Searching films with (100) faces that contain selenium for a target ionisation energy

The search covers 11 films with (100) faces that contain selenium. The goal is an ionisation energy of 6.09 eV within 0.06 eV, calculated for each candidate in turn with HSEsol in VASP. The crystal structures were relaxed with PBEsol before these calculations. Previous calculations supply the band gap of all candidates, listed below.

| candidate | crystal structure | film | band gap (eV) |
|---|---|---|---|
| Mg2Si2SeO5(100) | – | 12 Å, Se at the surface | 1.803 |
| Pb2SeS(100) | Pmn2_1 | 8.6 Å | 1.543 |
| Pb4TeSe3(100) | C2/m | 21.4 Å | 0.927 |
| Zn3Hg3Se4S2(100) | – | 11 Å, S at the surface | 1.767 |
| ZnHg2Te2Se(100) | Imm2 | 6.6 Å | 1.474 |
| Bi2SeO2(100) | I4/mmm | 7.7 Å | 2.106 |
| Ti4SeO7(100) | – | 12 Å, Se at the surface | 2.214 |
| ZnHgSe2(100) | – | 11 Å, Se at the surface | 1.661 |
| Zn3Hg3Te2Se4(100) | – | 11 Å, Te at the surface | 1.169 |
| Ag2Se(100) | P2_12_12_1 | 4.5 Å | 2.079 |
| Sc2GeTe2Se2(100) | Imm2 | 8.4 Å | 1.004 |

For films with (100) faces that contain selenium, previous calculations show that band gap and ionisation energy mostly rise together. A larger band gap thus points to a higher ionisation energy, and we choose accordingly.

The first candidate is Zn3Hg3Te2Se4(100), and its ionisation energy comes out as 5.34 eV.

Since the value falls short of the target, ZnHgSe2(100) comes next, with a larger band gap of 1.661 eV. It gives 6.07 eV.

With 6.07 eV, ZnHgSe2(100) is close enough to 6.09 eV, and you stop after two runs.